At which pressure does YNi2B2C (I4/mmm) have a mean nearest-neighbour distance of 1.8260 Å? We accept a deviation of 0.0020 Å. The calculations use SevenNet-0 in SevenNet. Only the settings 0, 5, 10 and 15 GPa can be used for the runs.

First we calculate at 5 GPa. This gives 1.8481 Å.

The value so far is too high. Since pressure usually brings the atoms closer together, we move to 15 GPa. It gives 1.8249 Å. The result is within the tolerance. The search is done.